This search looks for the biaxial strain in the (0001) plane at which the in-plane stress of SiC (P3m1) comes to 4.0 GPa, within 0.8 GPa. Each run uses PBE in VASP. Only the values -1.5, -0.75, +0.75 and +1.5 % can be sampled in the calculations.

The first run, at -0.75 %, gives -4.2 GPa. The last value was too low. It is known that more stretching needs more tensile stress. This points to +1.5 % as the next setting. The run gave 7.6 GPa. A straight line through the last two runs reaches the target at about +0.81 %. The nearest available setting is +0.75 %, which gives 3.9 GPa. This result lies close enough to the target of 4.0 GPa. The search stops after three runs.